### A target lattice parameter a among crystals with the rock-salt structure

Which of 13 crystals with the rock-salt structure has a lattice parameter a of 5.341 Å, within 0.100 Å, is determined by calculating the lattice parameter a for one candidate at a time with WC in Quantum ESPRESSO. Known values of mean atomic mass for all candidates are given in the following table.

```
candidate  mean atomic mass (u)
LaS                        85.5
CsBr                      106.4
NaBr                       51.4
InTe                      121.2
AgBr                       93.9
FeO                        35.9
KBr                        59.5
SnAs                       96.8
SnP                        74.8
LiBr                       43.4
RbBr                       82.7
BeTe                       68.3
TiC                        29.9
```

A trend is known from earlier results for crystals with the rock-salt structure: a higher mean atomic mass mostly goes with a larger lattice parameter a. It is applied here to guide the choice.

For RbBr, the first candidate, a lattice parameter a of 6.867 Å is obtained. With the result too high, TiC is calculated next, as its mean atomic mass of 29.9 u is lower. The value obtained is 4.301 Å. From a straight line through the two most recent points, a mean atomic mass of about 51.3 u is expected to meet the target. Among those left, NaBr (51.4 u) is nearest, and its result is 5.951 Å. A linear estimate from the last two results places the target at a mean atomic mass near 43.5 u. The closest remaining candidate is LiBr, at 43.4 u, which yields 5.419 Å. This result is close enough to 5.341 Å, and the crystal is taken as the one sought. In total, four runs were made.